The mean nearest-neighbour distance of W3MoTe6S2 (Pm) is to be brought to 2.5957 Å, within 0.0009 Å, by choice of the pressure. Runs at several settings are calculated with vdW-DF-cx in SIESTA 5.4.2. Runs may be carried out at 0, 1, 2 and 4 GPa, and at no other settings.

A starting run at 0 GPa yields 2.6054 Å.
Because pressure usually brings the atoms closer together, a value that is too high indicates on which side the next setting should lie. The setting 2 GPa was taken and yielded 2.5959 Å.
The search ends at 2 GPa, where 2.5959 Å is obtained, after two runs.